For AlCoCu2 (Immm), the biaxial strain in the (001) plane that brings the volume per atom to 11.40 Å³ within 0.02 Å³ was sought through calculations with PBEsol in VASP. Calculations can be performed only at the following settings: -0.75, 0, +0.75 and +1.5 %.

A first run was made at 0 % and gave 11.53 Å³. The result up to this point was too high. This, together with the fact that stretching a crystal usually gives it more volume, led to -0.75 % being calculated next, and 11.41 Å³ was obtained. This lies within the tolerance, and the search was ended after two runs.